Control of density in La2Al3Ga3Pd4 (P6/mmm) by share of Pd replaced by Pt

At which share of Pd replaced by Pt does the density of La2Al3Ga3Pd4 (P6/mmm) reach 8.66 g/cm³, within 0.10 g/cm³? This is answered by calculations with PBEsol in VASP. For this question, the available settings are 0, 25, 50, 75 and 100 % only.

A first calculation at 100 % gives 10.27 g/cm³.

An extreme setting was used first, and the value it produced is above the target. Because no setting lies further out, the search proceeds inward to 75 %, which gives 9.61 g/cm³.

A straight line through the last two points puts the target near 39 %. We run at 50 %, the nearest available setting, and obtain 8.95 g/cm³.

The direction was right, but the value is still short of the target. A run further along, at 25 %, gives 8.28 g/cm³.

Thus no setting qualifies. The target of 8.66 g/cm³ is bracketed by 25 % and 50 %, adjacent in the list of settings, and both fall outside the tolerance. Closest: 50 %, with 8.95 g/cm³. Linear interpolation between the two results: about 39 %.